For WMoN2 (P-6m2), we looked for the pressure at which the density was 13.143 g/cm³, give or take 0.030 g/cm³. We ran r2SCAN in VASP 6.6.1 at one setting after another. We could only run calculations at 0, 5, 10 and 20 GPa, so we limited the search to these settings.

At 0 GPa, the first calculation gave 12.539 g/cm³. At this point the value was too low. We knew that pressure raises the density, so we chose 5 GPa as the next setting, on the side that this pointed to. It gave 12.701 g/cm³. From the last two points, a straight line gave about 18.6 GPa for the target. The nearest available setting was 20 GPa. It gave 13.150 g/cm³. That result fell within the tolerance of the target, and we ended the search after three runs.